This entry seeks, among 12 crystals that contain strontium, one with an elastic constant C12 of 19.16 GPa, within 4.00 GPa. The elastic constant C12 is calculated for one candidate at a time with SevenNet-0 in SevenNet.

Known values of the formation energy from earlier calculations are collected for all candidates here.

\begin{tabular}{lr}
\hline
candidate & formation energy (eV/atom) \\
\hline
SrZrAl2O6 (P4/mmm) & -2.9355 \\
Sr3Hf2TaO9 (P-3m1) & -3.2142 \\
SrHf2PbO6 (Fm-3m) & -2.9929 \\
Ba4SrO5 (I4/mmm) & -2.5826 \\
SrCa6Ge (P4/mmm) & -0.1158 \\
SrHf2SnO6 (P4/mmm) & -2.9337 \\
SrCaBi (I4/mmm) & -0.7228 \\
SrRuO3 (P4/mbm) & -1.7933 \\
Sr2CaO3 (P-3m1) & -2.8141 \\
Sr2ScNbO6 (P4/mmm) & -3.0663 \\
RbSrAu10 (P6/mmm) & -0.3201 \\
CsSrH3 (cubic perovskite) & -0.4201 \\
\hline
\end{tabular}

For crystals that contain strontium, earlier results show that the elastic constant C12 is mostly lower where the formation energy is higher. This rule guides which candidate comes next.

Starting with SrZrAl2O6 gives 149.37 GPa. Too high a value calls for a higher formation energy. The candidate SrCa6Ge, with -0.1158 eV/atom, is calculated next and gives 17.19 GPa. This is the crystal the search was looking for, found after two runs.